We look for the pressure that brings the change in volume per atom of Sc2GeTe2Se2 (Imm2) to −2.103 %, with a tolerance of 0.300 %. Each run uses MACE-MPA-0 in MACE. You can run the calculation only at 1, 2, 3 and 4 GPa.

At 2 GPa, the first calculation yields −4.102 %. The value is below the target. A single run gives no direction, so you try 3 GPa next and get −5.816 %. Drawing a straight line through the last two results puts the target near 0.8 GPa. The run at 1 GPa, the nearest setting, gives −2.184 %. The value is within the tolerance, and the search ends after three runs.